HfTi3O8 (Cm): finding the biaxial strain in the (001) plane that gives a chosen mean nearest-neighbour distance

Which biaxial strain in the (001) plane brings the mean nearest-neighbour distance of HfTi3O8 (Cm) to 1.8630 Å, within 0.0010 Å? Calculations with PBEsol, carried out in the unnamed plane-wave code, settle this. The settings open to calculation are 0, +1.2, +2.4 and +3.6 %.

The search starts at 0 %, where the value is 1.8555 Å. The current value is too low. Since stretching a crystal usually moves its atoms apart, the setting should move accordingly. The next run uses +1.2 %. Its value is 1.8626 Å. The result falls within the tolerance around the target. The search is complete after two runs.